The task was to determine at which biaxial strain in the (111) plane CaTe (rock salt) has a volume per atom of 30.2 Å³ to within 0.1 Å³. I answered it with PBEsol runs in VASP 6.6.1. The available settings are limited to -3, -2, -1 and 0 %, and I have no runs at any other value.

I started at 0 % and obtained 31.2 Å³. The value so far is too high. Since stretching a crystal usually gives it more volume, I moved to -1 %, which gave 30.9 Å³.

From a straight line through the last two runs I expected the target near -3.3 %. The run at -3 %, the nearest setting, gave 30.2 Å³. The result lies within the tolerance of the target, so no further runs are needed.